### Screening crystals of space group P-6m2 that contain arsenic for a target density

Which of 13 crystals of space group P-6m2 that contain arsenic has a density of 4.87 g/cm³, within 0.20 g/cm³? We calculate the density for one candidate at a time with LDA in SIESTA 5.4.2. Candidates and their known mean atomic mass:

\begin{tabular}{lr}
\hline
candidate & mean atomic mass (u) \\
\hline
BAs & 42.87 \\
TaAsBr & 111.93 \\
ScIn2Sb2As & 98.84 \\
ScIn2Bi2As & 127.91 \\
WMoAs2I2 & 113.91 \\
B2AsN & 27.64 \\
K2ZnHgAs2 & 82.33 \\
K2ZnPbAs2 & 83.44 \\
ScNbAs2 & 71.93 \\
ScIn2AsP2 & 68.58 \\
TaAsI & 127.59 \\
BaLiAs & 73.06 \\
K2ZnCdAs2 & 67.64 \\
\hline
\end{tabular}

Earlier results for crystals of space group P-6m2 that contain arsenic show that those with a higher mean atomic mass mostly have a higher density. This guides the choice.

First we calculate TaAsI. The density is 9.62 g/cm³. Too high. We pick a candidate with a lower mean atomic mass, K2ZnCdAs2 (67.64 u). The result is 4.25 g/cm³. A linear estimate from the last two results gives a mean atomic mass of about 74.56 u. The closest remaining candidate is BaLiAs, at 73.06 u. The result is 4.75 g/cm³. This is the one that was looked for. The search stops after three runs.